# Searching crystals that contain strontium for a crystal with the bulk modulus I need

Out of 14 crystals that contain strontium, which one has a bulk modulus of 146.5 GPa within 6.0 GPa? Candidates are calculated one at a time with PET-MAD-S 1.6 in UPET 0.3.1 to answer this.

For each candidate, the volume per atom is known from previous calculations and is shown below.

| candidate | volume per atom (Å³) |
|---|---|
| SrIn2 (P6/mmm) | 31.58 |
| SrLaCd4 (F-43m) | 26.30 |
| SrAgBiSe3 (P2_1/m) | 27.62 |
| SrHgN (P4_2/mmc) | 21.48 |
| SrSi2 (P4_332) | 23.25 |
| SrTaNO2 (Pmc2_1) | 13.27 |
| SrMoGeO6 (P312) | 13.32 |
| Sr2VAlO6 (P4/mmm) | 11.01 |
| SrCa2F6 (I4/mmm) | 14.39 |
| Sr2LiInSb2 (Pmn2_1) | 30.93 |
| Sr2InCdHg4 (R-3m) | 26.40 |
| SrLa (WC type) | 42.57 |
| Sr2Li2AsP (Pmm2) | 23.31 |
| SrMoO3 (cubic perovskite) | 12.52 |

The choice of candidates is guided by earlier results for crystals that contain strontium, in which a larger volume per atom has mostly gone together with a lower bulk modulus.

1. The first candidate is SrMoO3, and its bulk modulus comes out at 172.6 GPa.
2. That is too high, so the next candidate should have a volume per atom that is larger: SrCa2F6, with 14.39 Å³. It gives 81.3 GPa.
3. As the result lies below the target, the search continues with SrTaNO2, where the volume per atom is smaller at 13.27 Å³, and obtains 148.3 GPa.

This is the crystal we were looking for, so the search stops here.